**Matching a required band gap within a set of crystals that contain silicon**

Aim: among 14 crystals that contain silicon, find one with a band gap of 5.849 eV (tolerance 0.200 eV). Each candidate is calculated in turn with HSE06@PBE, using GPAW. Structures were relaxed beforehand with PBE.

Known mean atomic mass for all candidates:

```
candidate	mean atomic mass (u)
ZrHfSiGeS8 (I-4)	52
HfSi2Ge3N8 (Pm)	40
K2Sr2Si2O7 (P-3)	32
ZrSi2N4 (I-42d)	29
Si3SnC4 (R3m)	31
HfSi4GeN8 (R3m)	34
Si9Sn2C (P3)	42
Mg6SiGeSn (Imm2)	41
Hf3Si3N8 (Imm2)	52
SiGeO4 (Ima2)	27
MgHfSi2O7 (C2)	34
SiC (wurtzite)	20
Si5SnC6 (P31m)	28
Si3SnO8 (Fmm2)	28
```

In earlier results for crystals that contain silicon, a smaller band gap was mostly found together with a higher mean atomic mass. This steers the choice.

First candidate: K2Sr2Si2O7, band gap 4.745 eV.

Since the last result is too low, tried SiGeO4 (a lower mean atomic mass, 27 u) and got 5.834 eV.

This is the crystal sought (target 5.849 eV). Search stopped after two runs.